## Finding the pressure at which BaZrAl2O6 (R32) reaches a given lattice parameter a

In this exercise we look for the pressure at which BaZrAl2O6 (R32) has a lattice parameter a of 5.2989 Å, within 0.0020 Å. The calculations are done with PBEsol in the unnamed plane-wave code. Only the settings 0, 2, 4 and 6 GPa are open to calculation, so the search proceeds over this list alone.

Starting at 0 GPa, we find 5.3337 Å.
At this stage the value is too high. It is known that pressure usually shortens the lattice parameters, and so the setting 2 GPa should bring the value closer to the target. The run gives 5.3164 Å.
The straight line through the two latest runs meets the target at about 4.0 GPa. Taking the nearest available setting, 4 GPa, we find 5.2999 Å.
The result lies within the tolerance, and the search for 5.2989 Å is complete after three runs.